A survey of crystals that contain niobium for a chosen Debye temperature

The task is to find, among 10 crystals that contain niobium, a crystal with a Debye temperature of 427.8 K, give or take 10.0 K. Calculations with PBEsol, carried out in the unnamed plane-wave code, are made for one candidate after another. Below, the candidates are listed together with their mean atomic mass, which is already known.

| candidate | mean atomic mass (u) |
|---|---|
| TiNb2CN2 (I4/mmm) | 45.6 |
| NbW3 (P4/mmm) | 161.1 |
| HfNbCN (I4_1md) | 74.4 |
| NbV5Ni2 (P-4m2) | 58.1 |
| TaNb2C3 (P-3m1) | 67.1 |
| Zr2NbC2N (P-3m1) | 52.2 |
| HfNbC2 (P4/mmm) | 73.9 |
| Cs2TaNbO6 (P4/mmm) | 63.6 |
| TaNbN2 (Pbcm) | 75.5 |
| NbMnInCo (F-43m) | 80.4 |

Since earlier results for crystals that contain niobium show that a higher mean atomic mass mostly goes with a lower Debye temperature, the mean atomic mass of each candidate serves as a guide in choosing which one to try.

The first candidate is HfNbC2, and its Debye temperature comes out as 650.4 K.

That result is too high, so a crystal with a higher mean atomic mass comes next: NbW3, whose mean atomic mass is 161.1 u. It gives 365.9 K.

The result falls short of the target. We therefore choose NbMnInCo, with its lower mean atomic mass of 80.4 u, and the calculation gives 427.9 K.

Because this result meets the target of 427.8 K within the tolerance, this crystal is the one the search was after.